Finding among crystals of space group P4/nmm a crystal with a given maximum zone-centre phonon frequency without LO shift

Among 11 crystals of space group P4/nmm, the workflow searches for one with a maximum zone-centre phonon frequency without LO shift of 299.28 cm⁻¹ within 10.00 cm⁻¹. The maximum zone-centre phonon frequency without LO shift is obtained from PBEsol calculations in Quantum ESPRESSO, one candidate at a time.

The following table gives the mean atomic mass of every candidate, which is known in advance.

```
candidate,mean atomic mass (u)
YScN2,40.47
KMgSb,61.72
KPbSb,122.69
BaAgSF,74.06
GaAlN2,31.18
RbLiO,36.14
NaLiO,15.31
BaAuSF,96.34
RbLiS,41.49
PbIF,117.70
KMgAs,46.11
```

Earlier results for crystals of space group P4/nmm show that those with a higher mean atomic mass mostly have a lower maximum zone-centre phonon frequency without LO shift. The next candidate is chosen with this in mind.

For the first candidate, NaLiO, the calculation gives 586.03 cm⁻¹. The last result exceeds the target, so BaAgSF is calculated next, with a higher mean atomic mass of 74.06 u. It gives 290.23 cm⁻¹. This value matches 299.28 cm⁻¹ within the tolerance, so this crystal is the one that was looked for.